At which share of Ga replaced by B does GaN (zinc blende) reach a band gap of 4.216 eV, within 0.100 eV? We answer that by running PBEsol calculations in VASP 6.6.1. Keep in mind that the choices are 0, 25, 50, 75 and 100 %. We can't do a run at any other setting.

At 0 %, the result is 1.728 eV. Too low on the first try, and that was at the end of the range, so there is nothing further in that direction. We go to 25 %, which comes out at 2.536 eV. From a straight line through the last two runs, the target should be around 77 %. We run at 75 %, the nearest available setting, and get 3.602 eV. The last step went the right way but not far enough, so we go further, to 100 %. That gives 4.283 eV. That lands inside the tolerance around the target of 4.216 eV, so we stop.

Here is the whole sequence of runs, first to last.

```
share replaced (%)  band gap (eV)
0                           1.728
25                          2.536
75                          3.602
100                         4.283
```